Screening crystals that contain aluminium for a target band gap

Task: among 12 crystals that contain aluminium, find one with a band gap of 3.81 eV ± 0.20 eV. Each candidate is calculated separately with rSCAN in VASP. Relaxation of the structures had been done earlier, with PBE.

Already available for every candidate is its mean atomic mass:

| candidate | mean atomic mass (u) |
|---|---|
| ScAlO3 (P3m1) | 23.99 |
| AlGa4As5 (I-4m2) | 68.05 |
| Al2SbAs (R3m) | 62.66 |
| AlAgTe2 (R3m) | 97.51 |
| La2AlRuO6 (R-3) | 50.19 |
| AlGaAsN (R3m) | 46.41 |
| Al3Ir (P6_3/mmc) | 68.29 |
| AlAgO2 (R-3m) | 41.71 |
| Al2SiO5 (Pnma) | 20.26 |
| LaLuAl2O6 (P4/mmm) | 46.38 |
| AlIn4AsP4 (Imm2) | 68.51 |
| ScAlP2 (R3m) | 33.47 |

The mean atomic mass serves as a guide here, since earlier results for crystals that contain aluminium show that a higher mean atomic mass mostly comes with a smaller band gap.

Starting with AlIn4AsP4, the band gap comes out at 0.98 eV.

The value falls short of the target, so the next candidate has a lower mean atomic mass. ScAlP2, at 33.47 u, gives 1.82 eV.

The result is below the target. We move to a lower mean atomic mass and take Al2SiO5 (20.26 u), which gives 5.64 eV.

The linear estimate is a mean atomic mass of about 26.59 u. Of the remaining candidates, ScAlO3 comes closest with 23.99 u, and it gives 3.93 eV.

Done: ScAlO3, with 3.93 eV.